**Reaching a target density in Y2C (R-3m) by adjusting the pressure**

We seek the pressure at which Y2C (R-3m) has a density of 4.784 g/cm³, to within 0.020 g/cm³. The answer comes from PW91 calculations run in VASP 6.6.1. Runs can be carried out at 0, 1.5, 3, 4.5 and 6 GPa, and at no other setting.

At 4.5 GPa, the first calculation gives 4.884 g/cm³. The value so far is too high. It is known that pressure raises the density. The next run therefore uses 1.5 GPa, which gives 4.681 g/cm³.

Fitting a straight line through the last two runs suggests about 3.0 GPa. At 3 GPa, the nearest available setting, the value is 4.785 g/cm³. The target of 4.784 g/cm³ is thus met within the tolerance. The search ends after three runs.